The aim is to establish the strain along [001] under uniaxial stress for which the volume per atom of ScTaO4 (Pnc2) lies within 0.01 Å³ of 12.04 Å³. To this end, runs at several settings were made with MACE-MPA-0 in MACE 0.3.16. Calculations can be performed only at the following settings: -1.6, -0.8, 0, +0.8 and +1.6 %.

Starting at 0 %, one obtains 11.95 Å³.

The value obtained so far is too low. Since stretching a crystal usually gives it more volume, the next run is made at +1.6 %, which gives 12.03 Å³.

The deviation from the target is within the tolerance, and the search ends here.